The density of NbC (rock salt) as a function of pressure

The question taken up next concerns NbC (rock salt): which pressure gives it a density of 7.74 g/cm³, to within 0.01 g/cm³? It is settled by calculations with PBE in CP2K 2026.2. Calculations are available at 0, 2.5, 5, 7.5 and 10 GPa and at no other settings.

At 2.5 GPa, the starting point, the result is 7.72 g/cm³.

The value so far is too low. Since pressure raises the density, the next setting is 7.5 GPa, which gives 7.84 g/cm³.

At 5 GPa, between 2.5 GPa and 7.5 GPa, whose results enclose the target, the calculation gives 7.78 g/cm³.

No available setting meets the target of 7.74 g/cm³ within the tolerance. It lies between the results for 2.5 GPa and 5 GPa, which are neighbours, and the nearer one is 2.5 GPa, giving 7.72 g/cm³. Joining the two results by a straight line gives about 3.3 GPa.